Exercise: at which biaxial strain in the (001) plane does the minimum direct gap of Ge2SiN4 (P2_1/m) reach 3.49 eV, within 0.01 eV? We answer this with calculations using LDA in CP2K 2026.2. Calculations are available only at 0, +0.5, +1 and +1.5 %.

The first setting is +0.5 %. The value there is 3.51 eV. Too high. With one point we cannot tell which way to move. So we try +1.5 %. The result is 3.38 eV. Now the target is bracketed by +0.5 % and +1.5 %. A run at +1 % gives 3.45 eV. The settings +0.5 % and +1 % are neighbours. The target 3.49 eV lies between their results, but neither result is within the tolerance. The closest is +0.5 %, with 3.51 eV. A straight line between the two results reaches the target at about +0.67 %.